Matching a wanted maximum zone-centre phonon frequency without LO shift within crystals that contain phosphorus

The question is which of 12 crystals that contain phosphorus has a maximum zone-centre phonon frequency without LO shift of 906.57 cm⁻¹, within 20.00 cm⁻¹. I calculated the maximum zone-centre phonon frequency without LO shift one candidate at a time with r2SCAN in GPAW.

I collected the mean nearest-neighbour distance of the candidates from earlier calculations in this table:

```
candidate          mean nearest-neighbour distance (Å)
Sc2BeP2Se (P-6m2)                                 2.33
NbP (WC type)                                     2.54
In4As3P (P-43m)                                   2.60
Sc2BeP2Te (P-6m2)                                 2.37
Al4SbAs2P (I-42m)                                 2.44
SrZn2P2 (P-3m1)                                   2.57
Al3Ga3As5P (P3m1)                                 2.44
TaNb3As2P2 (Pmm2)                                 2.56
NaBiPI (R3m)                                      2.94
In4SbAs2P (I-42m)                                 2.62
Sc2BeP2S (P-6m2)                                  2.31
In3As2P (I-4m2)                                   2.60
```

I chose the next candidate using a trend from earlier results: for crystals that contain phosphorus, a larger mean nearest-neighbour distance mostly means a lower maximum zone-centre phonon frequency without LO shift.

The first run, on NbP, gives 367.15 cm⁻¹.

That is too low. The next candidate has a smaller mean nearest-neighbour distance. It is Sc2BeP2S, at 2.31 Å, and it gives 931.38 cm⁻¹.

Fitting a straight line to the last two results, the target should be at a mean nearest-neighbour distance of roughly 2.32 Å. The closest remaining candidate is Sc2BeP2Se (2.33 Å), which gives 922.46 cm⁻¹.

This crystal is the one I was searching for.